Calculations with PBEsol in SIESTA are used to find out at which biaxial strain in the (0001) plane the mean nearest-neighbour distance of WC (WC type) equals 2.2105 Å, to within 0.0020 Å. No run can be made at settings other than -1.5, 0, +1.5 and +3 %.

The starting point is 0 %, and the result there is 2.1954 Å. A result that is too low can be corrected with a known relation, namely that stretching a crystal usually moves its atoms apart. Following it, the search continues at +3 %, which gives 2.2245 Å. The last two results define a straight line that reaches the target at about +1.6 %. Since the closest setting available is +1.5 %, the next run uses it and gives 2.2097 Å. With this result inside the tolerance, the workflow stops, having used three runs in total.